The question is at which biaxial strain in the (10-10) plane the minimum direct gap of BeO (wurtzite) comes to 6.960 eV, within 0.030 eV. It was answered by calculations with PBEsol using VASP 6.6.1. No settings other than 0, +0.8, +1.6 and +2.4 % can be used in the calculations.

Initially, a value of 7.469 eV was obtained at 0 %.

Since the first run, at the outermost setting, gave too high a value, only one direction was left open. Accordingly, +0.8 % was examined next, and 7.326 eV was obtained.

A straight line through the last two runs reaches the target at about +2.85 %. The nearest available setting, +2.4 %, gave 6.967 eV.

This lies within the tolerance, and the search was ended after three runs.